### Which of the crystals of space group R3 has the wanted band gap

The task is to find which of 8 crystals of space group R3 has a band gap of 2.251 eV, to within 0.070 eV. We work through the candidates one by one. The calculations use PBEsol+D3(BJ) in SIESTA 5.4.2. The crystal structures were relaxed with PBE before these calculations.

We already know the mean atomic mass for all candidates. The table shows these values.

```
candidate  mean atomic mass (u)
Al3InO6                    29.2
AlIn3O6                    46.7
AlGaIn2O6                  42.2
AlGa2InO6                  37.7
Al3GaO6                    24.7
AlGa3O6                    33.2
Al2GaInO6                  33.5
Ga3InO6                    42.0
```

Earlier results for crystals of space group R3 show a trend. Those with a higher mean atomic mass mostly have a smaller band gap. I used this to choose the next candidate. Our first candidate is Ga3InO6, with a calculated band gap of 1.740 eV. The result is below the target. The next candidate should have a lower mean atomic mass. We choose AlGa2InO6, at 37.7 u. It gives 2.248 eV. This result is within the tolerance, so the search is over. This is the crystal we wanted.